Suppose we want the mean nearest-neighbour distance of Zn3Hg3SeS5 (P3m1) to be 2.418 Å, give or take 0.002 Å. What biaxial strain in the (0001) plane is needed? Calculations with PBEsol, using ABINIT 10.8.3, will tell us. We are limited to a fixed set of settings here, namely -2, -1, 0, +1 and +2 %, so no other values can be chosen.

The first run, at -1 %, gives 2.395 Å.
At the moment the value is too low. It helps to recall that stretching a crystal usually moves its atoms apart. Following this, we choose +1 %, and the result is 2.412 Å.
Using a linear estimate based on the last two runs, the target should lie at about +1.7 %. We try +2 %, the nearest available setting, which gives 2.419 Å.
The result is close enough to the target value of 2.418 Å, so no further runs are needed.